# Which crystal fits? A target band gap among films that contain aluminium

Which of 12 films that contain aluminium has a band gap of 1.345 eV, within 0.060 eV? We calculate the band gap for one candidate at a time. Each run uses PBEsol in VASP. Earlier calculations give the mean nearest-neighbour distance of every candidate. These values are listed below.

```
candidate           crystal structure                     film  mean nearest-neighbour distance (Å)
Al4As3P(10-10)                      –   14 Å, P at the surface                               2.3973
Zn2Al16In3(100)                     –  14 Å, Zn at the surface                               2.7672
AlGaIn3As5(11-20)                 R3m                    6.3 Å                               2.5197
ScAlGaN3(110)                    I4mm                    8.6 Å                               2.0319
Al3AsP2(010)                     Imm2                   11.7 Å                               2.3612
Al4CoPtRu2(110)                P4/mmm                    8.4 Å                               2.5019
AlGaCo2(110)                   P4/mmm                    4.0 Å                               2.4466
Al3Ga2As3P2(11-20)                R3m                    5.9 Å                               2.3931
Al4Cu3Sn2(110)                      –  12 Å, Sn at the surface                               2.4835
AlGa2N3(010)                     Imm2                    9.5 Å                               1.8817
AlAs(110)                 zinc blende                   12.0 Å                               2.4436
AlInSbP(11-20)                    R3m                    4.3 Å                               2.4392
```

Earlier data on films that contain aluminium help here. In these, the band gap is mostly smaller where the mean nearest-neighbour distance is larger. This tells us which candidate to try. We begin with AlGa2N3(010), which gives 2.077 eV. This is too high. So we pick a crystal with a larger mean nearest-neighbour distance: ScAlGaN3(110), with 2.0319 Å. It gives 1.555 eV. The result is above the target. The next candidate should have a larger mean nearest-neighbour distance. We take Al3AsP2(010), whose mean nearest-neighbour distance is 2.3612 Å. It gives 0.955 eV. The search ends here without a match. Based on the results so far and the rule that guided the search, the wanted crystal should have a mean nearest-neighbour distance between 2.0319 Å and 2.3612 Å. None of the untried candidates has a mean nearest-neighbour distance in that range. The closest result was that of ScAlGaN3(110), with 1.555 eV. The search took three runs in total.